## Identifying crystals of space group I4/mmm with a target volume per atom

Using SevenNet 0.13.0 at the SevenNet-0+D3(BJ) level, we calculate the volume per atom of 9 crystals of space group I4/mmm one at a time until a value of 16.5 Å³, within 0.6 Å³, is found.

The table below lists the previously known mean atomic mass of each candidate.

```
candidate  mean atomic mass (u)
Rb2MgF4                   38.75
CaC2                      21.37
HgCl                     118.02
HgI                      163.75
Sc2AlN3                   26.49
HgF                      109.79
Ag3Cl2F                   68.92
Ta2O5                     63.13
HgBr                     140.25
```

For crystals of space group I4/mmm, earlier data suggest that the volume per atom is mostly larger where the mean atomic mass is higher, which is used to direct the search.

1. We begin with HgCl, for which the volume per atom is 27.9 Å³.
2. The result is above the target, so Rb2MgF4, with a lower mean atomic mass of 38.75 u, is calculated next and gives 16.5 Å³.

The result agrees with 16.5 Å³ within the tolerance, so this crystal is the one sought.